# Search among crystals of space group Cmmm by Debye temperature

Calculations with PET-OMat-S in UPET are made, candidate by candidate, to find which of 13 crystals of space group Cmmm reaches a Debye temperature of 870.71 K within 20.00 K. For each candidate, the volume per atom has been obtained in earlier calculations. The values are as follows.

| candidate | volume per atom (Å³) |
|---|---|
| ZrTi2N3 | 10.6 |
| NbWSi4 | 14.2 |
| TiNbMn2O8 | 11.0 |
| SiTeO4 | 11.2 |
| Nb3MoO8 | 12.4 |
| MnAu5 | 17.5 |
| VMnO4 | 10.0 |
| VWSi4 | 13.3 |
| Ti8CN7 | 9.7 |
| Ti8CN3 | 12.6 |
| NbV3O8 | 10.9 |
| CoNiPd2 | 13.2 |
| Sc3AlN4 | 10.8 |

Earlier results for crystals of space group Cmmm show that those with a larger volume per atom mostly have a lower Debye temperature. For crystals of space group Cmmm, this is used to guide the choice.

1. For MnAu5, the first candidate, a Debye temperature of 148.42 K is obtained.
2. With the result too low, Ti8CN7 is calculated next, as its volume per atom of 9.7 Å³ is smaller. The value obtained is 863.90 K.

A value of 863.90 K is obtained for Ti8CN7, within the tolerance of the target, and the search is ended.